For Cu3SbS4 (I-42m), I searched for the biaxial strain in the (100) plane that brings the mean nearest-neighbour distance to 2.3176 Å ± 0.0008 Å. All runs used r2SCAN in the unnamed code. My runs are restricted to a fixed set of settings, namely 0, +0.8, +1.6 and +2.4 %.

The first run, at +1.6 %, gave 2.3152 Å. The value so far is too low. Since stretching a crystal usually moves its atoms apart, I moved to +2.4 %, which gave 2.3193 Å. This search stops without a setting that meets the tolerance. The target of 2.3176 Å falls between the results of the adjacent settings +1.6 % and +2.4 %, and neither is close enough. The best available is +2.4 %, which gave 2.3193 Å. A linear estimate between them places the target at about +2.07 %.